In this part we want to find which of 11 crystals of space group Pmm2 has a mean nearest-neighbour distance of 1.822 Å, within 0.040 Å. The mean nearest-neighbour distance is calculated for one candidate at a time with r2SCAN+rVV10 in VASP 6.6.1.

Here is the mean atomic mass of each candidate, which is known before the search starts.

| candidate | mean atomic mass (u) |
|---|---|
| InBN2 | 38.41 |
| Sr2ZrPbO6 | 56.97 |
| VWMo2Te8 | 120.62 |
| Ta2WMoSe8 | 106.12 |
| TaNb2VN4 | 59.22 |
| Ta2ReMoP4 | 95.99 |
| SiSnC2 | 42.70 |
| Ca2TaBiO6 | 56.61 |
| AlBN2 | 16.45 |
| NbMoN2 | 54.22 |
| TaRuP2 | 85.99 |

Among crystals of space group Pmm2, earlier results show that a larger mean nearest-neighbour distance is mostly found where the mean atomic mass is higher. This guided our choice.

The first candidate is TaNb2VN4, and its mean nearest-neighbour distance comes out as 2.173 Å.

The value is above the target, so we picked InBN2, which has a lower mean atomic mass (38.41 u). Its result is 1.596 Å.

A straight line through the last two results puts the target at a mean atomic mass of about 46.56 u. Of the candidates left, SiSnC2 comes nearest (42.70 u), and it gives 1.840 Å.

That is close enough, so this is the one.